A search of crystals that contain sulfur by Debye temperature

There are 14 crystals that contain sulfur to choose from. The target is a Debye temperature of 189.43 K, with a tolerance of 6.00 K. The candidates are calculated one after another with PET-OMAD-S+D3(BJ) in UPET. Earlier calculations provide the mean nearest-neighbour distance of all candidates. These values are listed below.

```
candidate    structure  mean nearest-neighbour distance (Å)
BaNa2S2          P-3m1                                2.833
MgZnHgS3          P3m1                                2.374
Be3CdSe3S          R3m                                2.212
Mg2SeS           P-4m2                                2.460
Mg3Zn2Cd3S8         Pm                                2.376
Mg2Cd2TeS3         R3m                                2.482
Zn7Se3S4           R3m                                2.325
BaSeS               Cc                                2.578
Zn5TeSeS3         Imm2                                2.359
MgZn5S6           Pmm2                                2.308
CaMgAlAgS4         I-4                                2.352
Cd4SeS3          P-43m                                2.516
Zn6SeS5          P-4m2                                2.310
MgBeHgS3          P3m1                                2.255
```

Among crystals that contain sulfur, a larger mean nearest-neighbour distance mostly goes with a lower Debye temperature. This is known from earlier results. It helps us choose the next candidate.

The first crystal to be calculated is Mg2Cd2TeS3. It gives 218.51 K.

Since the value is too high, the search moves to a larger mean nearest-neighbour distance. The next candidate is BaSeS, with 2.578 Å. It gives 145.08 K.

I drew a straight line through the last two results. It meets the target at a mean nearest-neighbour distance of roughly 2.520 Å. Cd4SeS3 is nearest to this, with 2.516 Å, and gives 193.26 K.

The target of 189.43 K is met within the tolerance. The search over crystals took three runs.